Among 10 crystals that contain silver, we want the one that reaches a linear thermal expansion coefficient at 300 K of 18.1 ×10⁻⁶/K, within 0.6 ×10⁻⁶/K. We compute the linear thermal expansion coefficient at 300 K with PET-OMAD-S in UPET, one crystal after another.

Earlier calculations tell us the bulk modulus of all the candidates. Let us write them down.

| candidate | structure | bulk modulus (GPa) |
|---|---|---|
| AgAu3 | Cu3Au type | 145 |
| InAgO2 | P6_3/mmc | 120 |
| AgBiTe2 | R-3m | 50 |
| LiAg | CsCl type | 48 |
| Ag3Sn | Cu3Au type | 109 |
| BaAgAs | P6_3/mmc | 49 |
| BaAgSb | P6_3/mmc | 41 |
| Ag2O | CdI2 type | 123 |
| AgBr | rock salt | 51 |
| LiMg2Ag3 | P-3m1 | 60 |

If we look at earlier results for crystals that contain silver, a higher bulk modulus mostly comes with a smaller linear thermal expansion coefficient at 300 K. We choose the next candidate with that in mind. The first candidate is AgBr, which gives 27.2 ×10⁻⁶/K. The result is above the target, so we go for a higher bulk modulus. With Ag3Sn, at 109 GPa, we get 17.9 ×10⁻⁶/K. So this is the crystal we are looking for, and we stop after two runs.